The search here runs through 12 crystals of four elements, looking for an effective electron mass of 0.45 mₑ within 0.02 mₑ. Each candidate is calculated in turn with WC, using SIESTA. These values rest on structures that had already been relaxed with a different method, PBE.

Earlier calculations already give the minimum direct gap of each candidate, as the table shows.

```
candidate   structure  minimum direct gap (eV)
Ba2TaInO6      P4/mmm                    1.862
Li2MgNb2O7     I4/mmm                    1.994
LaYAl2O6        I-42m                    3.600
Sr2ZrTiO6      P4/mmm                    2.338
YSc2In2N5         R3m                    1.697
YAlSi2O7         C2/m                    4.715
Al2GaInN4          Pm                    1.620
Ba2ZrPbO6      P4/mmm                    1.284
Mg2SiSnN4         I-4                    2.413
Ba2SrHf3O9      P-3m1                    3.694
Zn2CdSeS2        P3m1                    0.569
Mg2HfTiO6       Fm-3m                    1.194
```

Guided by earlier results for crystals of four elements, the search relies on the finding that those with a larger minimum direct gap mostly show a larger effective electron mass. The first candidate is Sr2ZrTiO6, and its effective electron mass comes out as 0.59 mₑ. Too high, then. Next is Mg2HfTiO6, whose minimum direct gap of 1.194 eV is smaller, and it yields 0.28 mₑ. A straight line through the last two results puts the target at a minimum direct gap of about 1.821 eV. Of the candidates left, Ba2TaInO6 comes nearest (1.862 eV), and it gives 0.45 mₑ. This crystal fits, and the search ends here.